Reaching a wanted density in WO2 (P6_3/mmc): a scan of the share of W replaced by Mo

Calculations with PET-OMAD-S+D3(BJ) in UPET are used to find the share of W replaced by Mo at which WO2 (P6_3/mmc) has a density of 9.6 g/cm³, to within 0.2 g/cm³. At settings other than 0, 25, 50, 75 and 100 %, no runs could be done.

We start at 50 %, which gives 8.5 g/cm³. This lies below the target. To find out which way to go, a second run is made at 100 %, and it gives 6.4 g/cm³. The last two runs give a linear estimate of about 24 %. The nearest setting to this is 25 %, where the result is 9.5 g/cm³. The result lies close enough to 9.6 g/cm³ to count as a match, and the search stopped here.

For reference, the runs above are listed in the table below in the order they were performed.

```
share replaced (%)  density (g/cm³)
50                              8.5
100                             6.4
25                              9.5
```